Here the task was to find, among 11 films with (001) faces, a crystal with an ionisation energy of 8.0 eV (tolerance 0.2 eV). We worked through them one by one with LDA calculations in VASP.

Earlier calculations had already given us the mean nearest-neighbour distance of all the candidates. They are listed here.

```
candidate      crystal structure                     film  mean nearest-neighbour distance (Å)
Na4Br2O(001)              I4/mmm                    7.3 Å                               2.4587
LiBeAs(001)               P4/nmm                   12.1 Å                               2.4115
Ba2SnO4(001)                   –  13 Å, Ba at the surface                               2.2390
LiF(001)               rock salt                    9.8 Å                               1.9435
InCl(001)                      –   9 Å, In at the surface                               2.7751
MgF2(001)                 rutile                    7.5 Å                               1.8932
Si5Se2O8(001)                  –   9 Å, Se at the surface                               1.6745
PbS(001)                       –  15 Å, Pb at the surface                               2.8029
BaSnPbO4(001)                  –  13 Å, Pb at the surface                               2.2131
Ta2O5(001)                  C2/m                    6.9 Å                               1.9016
RuP4(001)                    P-1                   18.5 Å                               2.2055
```

Earlier work on films with (001) faces had shown that a larger mean nearest-neighbour distance mostly meant a lower ionisation energy, so we chose accordingly. We started with InCl(001), which gave 5.2 eV. Since the result was below the target, we moved to a smaller mean nearest-neighbour distance and took RuP4(001) (2.2055 Å), which gave 5.3 eV. It was too low, so we went for a crystal with a smaller mean nearest-neighbour distance. That was MgF2(001), at 1.8932 Å, and it came out at 8.0 eV. So this was the crystal we had been looking for.